Consider Al3SbAs2 (P3m1). Calculations with HSE06@PBE in GPAW 26.7.0 are used to find the shear strain between [11-20] and [1-100] at which its minimum direct gap equals 1.002 eV, to within 0.020 eV. The crystal structures used here had been relaxed beforehand with another method, PBE. Only the settings 0, +2.25, +4.5 and +6.75 % are open to calculation, so the search proceeds over this list alone.

Starting at 0 %, we find 1.238 eV.

With the first setting taken from one end of the range, the value it gives is too high, and so the search can only continue in one direction. Moving on to +4.5 %, we obtain 1.014 eV.

This falls within the tolerance, and with it the search ends after two runs in all.